Volume per atom of PdSe2 (Pa-3) as a function of share of Pd replaced by Pt

Aim: find the share of Pd replaced by Pt at which PdSe2 (Pa-3) has a volume per atom of 20.27 Å³, within 0.02 Å³. Method: MACE-MPA-0, run in MACE. The choice is restricted to 0, 25, 50, 75 and 100 %.

Starting at 75 %, the value comes out at 20.02 Å³.

The value is below the target. With only one run the direction is unclear, so 50 % is tried next, giving 20.13 Å³.

A straight line through the two latest points meets the target at roughly 18 %. Next is 25 %, the nearest available, giving 20.28 Å³.

The result is within the tolerance. The search is complete after three runs.

The runs so far, listed in the order in which they were carried out.

```
share replaced (%)	volume per atom (Å³)
75	20.02
50	20.13
25	20.28
```